Target: a band gap of 4.96 eV for RbCl (rock salt), with a tolerance of 0.05 eV. We vary the pressure and calculate each case with PBE in CP2K. The settings we can actually compute are 0, 1.5, 3, 4.5 and 6 GPa, and no others.

Run one, at 3 GPa: 5.27 eV.

This is above the target, and one run is not enough to know which way to move. At 1.5 GPa the result is 5.06 eV.

Right direction, too short a step. At 0 GPa, further on, we get 4.79 eV.

The two neighbouring settings 0 GPa and 1.5 GPa give results on either side of 4.96 eV, and both are outside the tolerance. 1.5 GPa is the nearer of the two, with 5.06 eV. If we connect the two results with a straight line, it meets 4.96 eV at about 0.9 GPa.